The goal is to find the biaxial strain in the (0001) plane at which the volume per atom for Ti5Pt5Si2Ge3 (R3m) comes to 16.751 Å³, within 0.040 Å³. I ran PBEsol calculations in VASP 6.6.1 at several settings. The calculations can only be done at -1.2, 0, +1.2 and +2.4 %. Any answer has to come from that set.

The first run, at 0 %, gives 17.000 Å³.

The current value is too high, and stretching a crystal usually gives it more volume. That makes -1.2 % the sensible next step. It gave 16.754 Å³. So the answer is -1.2 %, where the value comes out at 16.754 Å³ (16.751 Å³ wanted), after two runs.